The task here is to find the strain along [1-100] under uniaxial stress at which the volume per atom of Ni (hcp) comes to 10.339 Å³, within 0.007 Å³. We answer it by calculation with PBEsol in VASP. We are restricted to the settings -1.6, -0.8, 0, +0.8 and +1.6 %, since these are the only ones for which calculations can be run.

The first run, at 0 %, gives 10.405 Å³.

It helps here to recall that stretching a crystal usually gives it more volume. The value obtained so far is too high, so the next run uses −1.6 %, on the side this indicates, and yields 10.337 Å³. That is within the tolerance, and the search stops here.